Which of 9 point defects in crystals that contain calcium has a substitution energy of -0.83 eV, to within 0.09 eV? I answer it with PBEsol in Quantum ESPRESSO, one candidate after another.

Here is the change in volume per atom for each candidate, as known from earlier calculations.

```
candidate  crystal structure                      defect  change in volume (%)
CaSi                    Cmcm   Y-doped, cell of 32 atoms                  -0.7
CaIr2            cubic Laves  Pt-doped, cell of 24 atoms                   0.3
CaGeN2                 I-42d  Sb-doped, cell of 32 atoms                   3.6
CaHF            half-Heusler  La-doped, cell of 24 atoms                   3.1
CaGaN                 P4/nmm   O-doped, cell of 24 atoms                  -0.7
CaFe2As2              I4/mmm   P-doped, cell of 25 atoms                  -1.2
CaCuP               P6_3/mmc  Ge-doped, cell of 24 atoms                   1.5
CaLi2            cubic Laves  Ba-doped, cell of 24 atoms                   2.6
CaHg               CsCl type  Ag-doped, cell of 32 atoms                  -0.5
```

For point defects in crystals that contain calcium, earlier results show the change in volume per atom and the substitution energy mostly rising together. I use this to pick the next candidate.

First comes O-doped CaGaN. Its substitution energy is -3.47 eV. The result falls short, so a crystal with a larger change in volume per atom comes next. For Ge-doped CaCuP (1.5 %) I get 1.31 eV. A linear estimate places the target at a change in volume per atom near 0.5 %. Among the remaining crystals, Pt-doped CaIr2 with 0.3 % is closest. It gives -0.81 eV. It falls within the tolerance, so this crystal is the one, found after three runs.